## Target band gap of Sc4AlGaN6 (C2/m): scan over biaxial strain in the (001) plane

The aim was to find the biaxial strain in the (001) plane at which the band gap of Sc4AlGaN6 (C2/m) reached 2.38 eV, within 0.01 eV. This was answered with PBEsol0 calculations in the unnamed plane-wave code. Before these calculations, the structures had been relaxed with PBEsol. The set of settings was fixed in advance at 0, +0.8, +1.6 and +2.4 %, so runs could be made at these values only.

The run at 0 % came first and gave 2.43 eV.

After the first run at an extreme setting gave a value that was too high, the search was limited to settings on one side. The result for +1.6 % was 2.38 eV. The value lay within the tolerance, which ended the search.